## Which of the point defects in crystals that contain oxygen has the wanted maximum gap near the Fermi level

The task is to find, among 12 point defects in crystals that contain oxygen, one whose maximum gap near the Fermi level is 0.661 eV, within 0.100 eV. I calculate candidates one by one with PBEsol in VASP 6.6.1.

Here is the distance to the site's neighbours for each candidate, as known from earlier calculations.

| candidate | crystal structure | defect | mean distance to neighbours (Å) |
|---|---|---|---|
| ZnSnO3 | R3c | In-doped, cell of 40 atoms | 2.101 |
| HfSiO4 | I4_1/amd | Br-doped, cell of 36 atoms | 2.438 |
| NaNbO3 | R3c | 12.5% Zn | 2.257 |
| ZnO | P4_2/mnm | Al-doped, cell of 32 atoms | 1.801 |
| KBrO3 | R3m | Rb-doped, cell of 35 atoms | 3.049 |
| MgO | rock salt | F-doped, cell of 32 atoms | 2.219 |
| AlInCdO4 | R3m | Sn-doped, cell of 28 atoms | 2.040 |
| MgZnSiO4 | Cm | Ga-doped, cell of 28 atoms | 1.868 |
| YTaO4 | P2_1 | Hf-doped, cell of 24 atoms | 2.155 |
| HfO2 | P4_2/nmc | La-doped, +0.5% biaxial strain in the (001) plane, cell of 24 atoms | 2.368 |
| Sr2ZrHfO6 | I4/m | Y-doped, cell of 30 atoms | 2.599 |
| Hf2SiGeO8 | I-4 | Nb-doped, cell of 24 atoms | 2.165 |

I let earlier results for point defects in crystals that contain oxygen guide the choice. In those, the maximum gap near the Fermi level is mostly larger where the distance to the site's neighbours is larger.

The first candidate is La-doped HfO2, with a maximum gap near the Fermi level of 4.625 eV. Since the result lies above the target, I pick Ga-doped MgZnSiO4, whose distance to the site's neighbours is smaller at 1.868 Å. It gives 2.193 eV. That is too high, so I take a crystal with a smaller distance to the site's neighbours next: Al-doped ZnO, whose distance to the site's neighbours is 1.801 Å. It gives 0.761 eV. This lies within the tolerance, so the search ends with this crystal after three runs.